Among 10 crystals that contain tin, one with a maximum zone-centre phonon frequency without LO shift of 95 cm⁻¹ within 20 cm⁻¹ is sought. Each candidate is calculated separately using r2SCAN in VASP. Known values of mean atomic mass for each candidate are given in the table.

| candidate | structure | mean atomic mass (u) |
|---|---|---|
| GeSn2Pb | P-4m2 | 129 |
| InNiSn | half-Heusler | 97 |
| SrSnO3 | cubic perovskite | 51 |
| Si2Sn | I4_1/amd | 58 |
| ScInSn | half-Heusler | 93 |
| AgSn | NiAs type | 113 |
| Si2Sn | I-4m2 | 58 |
| Si7Sn | R3 | 39 |
| TiSn | P6_3/mmc | 83 |
| Sn2TeSe | P4/mmm | 111 |

The choice was guided by earlier results for crystals that contain tin, in which a higher mean atomic mass mostly comes with a lower maximum zone-centre phonon frequency without LO shift.

The search begins with Si7Sn, which gives 472 cm⁻¹. The value is above the target, and Sn2TeSe, with a higher mean atomic mass of 111 u, is tried next. It gives 71 cm⁻¹. The result is too low, so a crystal with a lower mean atomic mass is chosen next: InNiSn, with 97 u. It gives 179 cm⁻¹. Based on the results and the rule used to guide the search, the crystal sought should have a mean atomic mass between 97 u and 111 u. None of the remaining candidates falls within these limits, so the search was stopped. The nearest value came from Sn2TeSe (71 cm⁻¹).